This search finds the pressure for which RuPbO3 (cubic perovskite) reaches a change in volume per atom of −2.88 %, with a tolerance of 0.20 %. Runs use PBE in the unnamed code. Only the following settings are available for runs: 2.5, 5, 7.5 and 10 GPa.

The search begins at 7.5 GPa, with a result of −4.10 %. This is too low, and one run does not show which direction raises it. A second run at 10 GPa gives −5.30 %. From a straight line through the last two points, the target lies near 5.0 GPa. At 5 GPa, the nearest setting, the result is −2.85 %. This is close enough to −2.88 %. The search is complete.